**Picking out one of the crystals that contain ruthenium by its net spin moment per atom**

Among 10 crystals that contain ruthenium, we look for one with a net spin moment per atom of 0.207 μB, within 0.020 μB. We calculate candidates one by one with PBE in ABINIT 10.8.3.

Earlier calculations give the density of states near the Fermi level of each candidate:

| candidate | DOS within 0.2 eV of the Fermi level (states/eV per atom) |
|---|---|
| RuBiO3 (cubic perovskite) | 0.722 |
| TaNbCoRu5 (Pmm2) | 1.159 |
| Sr2NbRuO6 (P4/mmm) | 0.245 |
| CoRu (R-3m) | 1.402 |
| Ca2RuO4 (I4/mmm) | 0.469 |
| AlRuBi2O6 (Pmm2) | 0.257 |
| AlRuBi2O6 (P4/mmm) | 0.281 |
| CoRu (CsCl type) | 1.726 |
| SrRuO3 (I4/mcm) | 0.433 |
| AgRu (WC type) | 1.196 |

Among crystals that contain ruthenium, a higher density of states near the Fermi level mostly goes with a larger net spin moment per atom, according to earlier results. This guides our next pick.

1. We start with AgRu, whose net spin moment per atom comes out at 0.500 μB.
2. Since the value lies above the target, we move to a lower density of states near the Fermi level and take RuBiO3, at 0.722 states/eV per atom. It yields 0.217 μB.

With this crystal the search is complete after two runs, since it is the one we are looking for.